Using rigid-ion Morse in LAMMPS 22 Jul 2025, we look for the pressure at which the mean nearest-neighbour distance of MgTiO3 (R-3) equals 1.921 Å to within 0.001 Å. Keep in mind that calculations are available only at 0, 2.5, 5 and 10 GPa, so the answer has to be one of these settings.

The first run, at 5 GPa, gives 1.915 Å. So far the result is too low. Recall that pressure usually brings the atoms closer together. Following that, we try 0 GPa next and obtain 1.929 Å. A straight line through the last two runs reaches the target at about 2.9 GPa. The nearest available setting is 2.5 GPa, which gives 1.922 Å. The result lies within the tolerance, and we are done.